# Which pressure brings the volume per atom of In2PN (P3m1) to its target value

At what pressure does the volume per atom of In2PN (P3m1) come to 19.78 Å³, within 0.04 Å³? To answer this, we ran calculations with PBEsol in VASP at a sequence of settings. Our runs are restricted to 0, 1, 2 and 3 GPa, which means any answer must come from among these points.

The search opened with a run at 2 GPa, which gave 19.69 Å³.

The value obtained so far was too low, and since pressure lowers the volume per atom, the search moved to 1 GPa, which gave 19.91 Å³. The settings 1 GPa and 2 GPa are neighbours, and the target of 19.78 Å³ lies between their results, yet both miss it by more than the tolerance allows. The closest result came from 2 GPa, at 19.69 Å³, and a linear interpolation suggests the target would be reached at about 1.6 GPa.